Task: among 14 crystals that contain niobium, find one with a formation energy of -1.171 eV/atom (tolerance 0.090 eV/atom). Method: PBEsol, in the unnamed code, one candidate per run.

The mean nearest-neighbour distance of each candidate is known from earlier calculations:

```
candidate	mean nearest-neighbour distance (Å)
NbGa3 (I4/mmm)	2.6682
LuNb4AgO12 (P-1)	1.8730
Nb2AlN3 (C2/m)	2.0656
ZrHfNbVO8 (I-4)	1.9394
ZrHf2NbSi4 (Pmmm)	2.6710
NbRh6Ge6 (P6/mmm)	2.5201
TiNbAl2 (P4/mmm)	2.8027
Ta2Nb2CN (P3m1)	2.1637
Nb7Ru (I4/mmm)	2.7863
Nb4Si2CN (P-3m1)	2.2974
TaNb5N6 (P-6m2)	2.1918
Ti2Nb2CN3 (P4mm)	2.1128
Ta3NbP4 (C2)	2.5117
Hf5NbC3 (P31m)	2.2268
```

The choice is guided by earlier results for crystals that contain niobium, in which those with a larger mean nearest-neighbour distance mostly also have a higher formation energy. First, Nb4Si2CN. Result: -0.749 eV/atom. Too high. Next candidate, smaller in mean nearest-neighbour distance: Ta2Nb2CN (2.1637 Å), with -0.788 eV/atom. The result exceeds the target. Next: Nb2AlN3, whose mean nearest-neighbour distance is smaller (2.0656 Å). Result: -1.189 eV/atom. This crystal is the one sought, and the search ends.